For Al2Pt (Fm-3m), we are looking for the isotropic strain that gives a shortest interatomic distance of 2.505 Å within 0.005 Å. Each run is a PBEsol calculation in the unnamed code. Only -2, -1.5, -1, -0.5, 0, +1, +1.5, +2, +2.5 and +3 % are open to us as settings for the runs.

The first run, at 0 %, gives 2.553 Å. So far the result is too high. Since stretching the lattice lengthens the bonds, we moved to -1.5 % next, and that gave 2.515 Å. The linear estimate from the two most recent runs is about -1.89 %, so we went to the nearest available setting, -2 %. That gives 2.502 Å. With that inside the tolerance, we can stop. The search used three runs altogether.